# Matching a wanted elastic constant C33 within a set of crystals that contain germanium

Which of 9 crystals that contain germanium has an elastic constant C33 of 459 GPa, within 10 GPa? We calculate the elastic constant C33 for one candidate at a time, with PBEsol in the unnamed code. The table shows the volume per atom for each candidate. These values come from earlier calculations.

| candidate | volume per atom (Å³) |
|---|---|
| VSiGe (P4/nmm) | 13.400 |
| GeO2 (rutile) | 9.425 |
| GaFe6Ge2 (P-62m) | 11.855 |
| Si2GeSn (P31m) | 23.892 |
| GaRh3Ge2 (P6/mmm) | 16.329 |
| Mg2GeO4 (I-42d) | 12.096 |
| Si3Ge11 (R3m) | 22.134 |
| Si7Ge5 (P3m1) | 21.064 |
| HfGeO4 (I4_1/amd) | 11.597 |

Among crystals that contain germanium, a larger volume per atom mostly goes with a lower elastic constant C33. Earlier results show this. It guides our choice.

We start with GaRh3Ge2. The result is 322 GPa. This is too low. So we pick a crystal with a smaller volume per atom: HfGeO4, with 11.597 Å³. It gives 457 GPa. It is within the tolerance, so the search ends with this crystal.